The aim here is to find the strain along [001] under uniaxial stress at which the density of BaSrTi2O6 (P4/mmm) reaches 5.413 g/cm³, within 0.004 g/cm³. The calculations use PET-OMat-S in UPET. Only the settings -1.5, -0.75, 0, +0.75 and +1.5 % were available for the calculations.

The search begins at 0 %, with a result of 5.454 g/cm³.

The value so far is too high. Since stretching a crystal usually lowers its density, the next setting should lie on the side that corrects this, so we try +1.5 %, which gives 5.413 g/cm³.

The result is within the tolerance, so the search is complete after two runs in total.